Question: which of 10 crystals that contain iodine has a band gap of 1.93 eV, within 0.08 eV? We calculate the band gap one candidate at a time, using rev-vdW-DF2 in VASP.

Earlier calculations cover the mean nearest-neighbour distance of each candidate. The values are collected in this table.

```
candidate  structure  mean nearest-neighbour distance (Å)
Ga2SbI         P-6m2                               2.7931
HgPI2N          Amm2                               2.2426
SnI2            Pnma                               3.0468
Cr2SeI2O        Pmm2                               2.3939
NbIN           P-6m2                               2.2953
ZnI2       CdI2 type                               2.8549
CoNiSbI         P3m1                               2.5352
CdIBr           P3m1                               2.8920
TaInPI          P3m1                               2.6170
SnPb2I6         P3m1                               3.2342
```

The choice is guided by earlier results for crystals that contain iodine. They show that a larger mean nearest-neighbour distance mostly comes with a larger band gap.

We start with ZnI2. The result is 1.77 eV.

This is too low. So we pick a crystal with a larger mean nearest-neighbour distance: CdIBr, at 2.8920 Å. It gives 1.96 eV.

This is the crystal the search was after. It took two runs to find it.